In this example we wanted to know at which pressure the density of YCoIr4 (Cmmm) reached 16.1 g/cm³, within 0.1 g/cm³. We answered this with r2SCAN calculations in VASP 6.6.1. We could only run calculations at 0, 2.5, 5 and 10 GPa, so we limited the search to these settings.

At 0 GPa, the first calculation gave 15.5 g/cm³. We were too low at this stage. Since pressure raises the density, we moved to 2.5 GPa, on the side that should correct this. That run gave 15.7 g/cm³. The value moved toward the target but did not reach it. We went further to 5 GPa, which gave 15.8 g/cm³. The last two runs defined a straight line, which met the target at about 12.5 GPa. We chose 10 GPa as the nearest setting, and it gave 16.1 g/cm³. This was within the tolerance, so the search stopped here.